We want to find the thickness of a hydrogen-capped film with (11-20) faces at which Si3Ge (R3m) has an ionisation energy of 4.670 eV, give or take 0.010 eV. To do so, we run calculations with LDA in GPAW 26.7.0. These calculations start from structures that had already been relaxed, using PBEsol rather than the method applied here. The calculations can only be carried out at a fixed set of settings, namely 5.8, 7.8, 9.7 and 11.6 Å.

A first calculation at 5.8 Å yields 4.890 eV.

The first run already used a setting at one end of the available range, and its result came out too high. That leaves only settings on one side to try, so the next run uses 9.7 Å. It gives 4.710 eV.

The result has moved toward the target but has not reached it, so we continue to 11.6 Å and get 4.674 eV.

With this, the target of 4.670 eV is met within the tolerance, and no further runs are needed.